Here we look for a crystal with a formation energy of −2.1955 eV/atom, within 0.1000 eV/atom, among 12 crystals of space group P4/mmm. One candidate at a time is calculated with PBEsol using the unnamed plane-wave code.

Before we start, let's look at the mean nearest-neighbour distance of each candidate, as found in earlier calculations.

```
candidate,mean nearest-neighbour distance (Å)
Nb3W,2.80
AlRu3Mo2,2.62
La4BiSbS4,2.96
Li2ClF,2.30
CdPbSe2,2.94
CoNiPt6,2.70
LuYAl2O6,1.98
ZrNbO4,2.16
Sr2HfTaO6,2.18
Fe4CoPt5,2.65
ZrTi2VN4,2.05
MnMo,2.56
```

Here a trend helps: among crystals of space group P4/mmm, a larger mean nearest-neighbour distance mostly goes with a higher formation energy, according to earlier results. This guides which candidate to try next.

We begin with Sr2HfTaO6. Its calculated formation energy is −3.1501 eV/atom. That falls short, so the next candidate is Li2ClF, with a larger mean nearest-neighbour distance of 2.30 Å. Its result is −2.2485 eV/atom. Here we have found the crystal we wanted, after two runs.